For 11 crystals of space group I-42m I look for a maximum zone-centre phonon frequency without LO shift of 207 cm⁻¹, allowing 9 cm⁻¹. The maximum zone-centre phonon frequency without LO shift is calculated in UPET 0.3.1 with PET-OMAD-S, one candidate after another. From earlier calculations, the candidates have the bulk moduli shown here.

```
candidate   bulk modulus (GPa)
AlGa2InP4                   76
GaAl3As4                    66
In4AsP3                     62
Al4AsP3                     79
Ga4SbAs3                    60
Ga4SbPN2                    98
Al4SbAsP2                   69
In4BiP3                     53
Cu2HgPbTe4                  47
Cu2HgSiTe4                  54
In4SbP3                     57
```

I choose candidates with the help of earlier results for crystals of space group I-42m: in these, the bulk modulus and the maximum zone-centre phonon frequency without LO shift mostly rise together, so a higher bulk modulus points to a higher maximum zone-centre phonon frequency without LO shift.

Beginning with Cu2HgSiTe4, I get 344 cm⁻¹. Too high. I therefore pick Cu2HgPbTe4, whose bulk modulus is lower at 47 GPa, and obtain 181 cm⁻¹. On a straight line through the last two results the target lies at a bulk modulus of about 48 GPa, so I go to In4BiP3, which comes nearest among the rest at 53 GPa. It yields 316 cm⁻¹. The search ends without a match. From the results so far and the rule that guided the search, the wanted crystal should have a bulk modulus between 47 GPa and 53 GPa, but none of the untried candidates falls in that range. The closest result was that of Cu2HgPbTe4, at 181 cm⁻¹.